## Matching a target formation energy within crystals of space group C222

9 crystals of space group C222 are candidates. Target formation energy: −0.15 eV/atom, within 0.03 eV/atom. Each is calculated in turn with PBE in GPAW.

Volume per atom for each candidate, from earlier calculations:

| candidate | volume per atom (Å³) |
|---|---|
| In2SbP | 24.64 |
| Zr2Ni2PtRuSi4 | 14.89 |
| In8AgAu | 25.90 |
| TaMo2Si6 | 13.95 |
| Ta2WSi6 | 14.35 |
| In3AsP2 | 27.27 |
| Ge2BiSb3S8 | 23.91 |
| Zr2HfNbS8 | 22.73 |
| SnC2O6 | 12.29 |

In earlier results for crystals of space group C222, the formation energy is mostly higher when the volume per atom is larger. This is used to pick candidates. Beginning with In8AgAu, the result is −0.06 eV/atom. The result is too high, so In2SbP follows, its volume per atom smaller at 24.64 Å³. Result 0.10 eV/atom. With In2SbP the result moved away from the target. So volume per atom is not all that counts, and the search continues. To bring the result down, Zr2HfNbS8 was tried, having a smaller volume per atom of 22.73 Å³. It gives −1.29 eV/atom. Linear estimate from the last two results: volume per atom about 24.30 Å³. Closest remaining is Ge2BiSb3S8, at 23.91 Å³, giving −0.17 eV/atom. This crystal meets the target of −0.15 eV/atom within tolerance. Search ends.